The aim is to find the pressure for which Sr (fcc) has a density of 3.16 g/cm³, to within 0.10 g/cm³. Calculations with r2SCAN, carried out in the unnamed code, serve this purpose. The set of permitted settings comprises -2, -1, 0, 0.3, 0.7, 1.5, 3 and 10 GPa and nothing beyond these.

At 0 GPa, the first run produces a value of 2.56 g/cm³. It is known that pressure raises the density. As the value at this stage is too low, the search proceeds to 3 GPa, which gives 3.11 g/cm³. The target is thereby reached within the tolerance, and the search closes after two runs.